Finding a crystal with a given minimum direct gap among crystals of space group P3m1

Which of 9 crystals of space group P3m1 has a minimum direct gap of 0.61 eV, within 0.07 eV? We calculated the minimum direct gap with AM05 in Elk 10.4.9, one candidate at a time. All structures were first relaxed with PBEsol. Below, the candidates are listed with their known mean atomic mass.

| candidate | mean atomic mass (u) |
|---|---|
| ZnHgSeS | 94.3 |
| SiC | 20.0 |
| YScInN3 | 48.5 |
| ScAl2InN4 | 33.7 |
| Al3InN4 | 31.5 |
| AlGa2Sb2As | 80.8 |
| ScBN2 | 20.9 |
| ZnCdSeS | 72.2 |
| InAlSb2 | 96.3 |

The choice of candidates followed a trend from earlier results for crystals of space group P3m1. In these, the minimum direct gap mostly falls as the mean atomic mass rises.

For ScBN2, the first candidate, the minimum direct gap is 1.96 eV. The result exceeds the target. AlGa2Sb2As, with its higher mean atomic mass of 80.8 u, gives 0.22 eV. A straight line through the last two results points to a mean atomic mass near 67.4 u. The nearest candidate left is ZnCdSeS (72.2 u), and it gives 1.23 eV. The search ends here with no result. The mean atomic mass sought lies between 72.2 u and 80.8 u, as follows from the computed values and the search rule. None of the uncomputed candidates falls in this window. The closest result remains that of AlGa2Sb2As, at 0.22 eV, against a target of 0.61 eV.